I am searching 12 crystals that contain cadmium for an effective electron mass of 0.22 mₑ, within 0.01 mₑ, calculating one candidate at a time with PBEsol in GPAW 26.7.0. The minimum direct gap for every candidate is known from previous runs. Here they are:

| candidate | structure | minimum direct gap (eV) |
|---|---|---|
| CdAg2SiSe2S2 | C2 | 0.694 |
| MgCdSeS | Pmm2 | 1.571 |
| Cd7HgTe8 | Cm | 0.483 |
| Cd2PbS3 | P-3m1 | 1.234 |
| Zn2CdSeS2 | P3m1 | 0.636 |
| MgZn2Cd3S6 | P3m1 | 1.360 |
| CsCd4P3 | P4/mmm | 0.446 |
| MgZnCd2Se4 | P3m1 | 0.838 |
| Cd3HgTe4 | P-43m | 0.299 |
| Cd4TeS3 | Cm | 0.363 |
| Zn3Cd3Se2S4 | P3m1 | 1.114 |
| Cd2SiGeO6 | R3 | 2.119 |

From what I have seen before for crystals that contain cadmium, the minimum direct gap and the effective electron mass tend to rise together. I pick candidates on that basis.

Candidate 1 is Cd4TeS3. Result: 0.09 mₑ. The result is below the target, so I picked Cd2PbS3, with a larger minimum direct gap of 1.234 eV. Result: 0.22 mₑ. Good enough: this crystal meets the target, and it took two runs.